Which of 13 crystals of three elements has a minimum direct gap of 7.62 eV within 0.20 eV? To answer this, the minimum direct gap was calculated candidate by candidate using HSE06@PBE in GPAW 26.7.0. The structures used in these calculations had previously been relaxed with PBEsol. The mean atomic mass of each candidate, known beforehand, is listed below.

```
candidate,structure,mean atomic mass (u)
Al2GaP3,P3m1,36.1
Ba3CdF8,Pm,56.4
SrSnO3,Imma,50.9
Li3Cl2F,I4/mmm,18.5
HfGe2N4,R3m,54.3
CaSnF4,R-3m,39.1
Ag3IBr2,P-6m2,101.7
MgZn7Te8,Pm,93.9
PtGeSe,Pca2_1,115.6
NaLiS2,C2/m,23.5
Cd3Te2Se,P6_3mc,111.9
Al3GaS6,R-3,34.3
Al4AsP3,P-4m2,34.5
```

Earlier results for crystals of three elements show that those with a higher mean atomic mass mostly have a smaller minimum direct gap. This trend guided the choice of candidates. Starting with Al3GaS6, the minimum direct gap comes out as 2.30 eV. The value lies below the target. Li3Cl2F, whose mean atomic mass is lower at 18.5 u, was calculated next and gives 7.74 eV. With this result within the tolerance, the search is complete. It required two runs.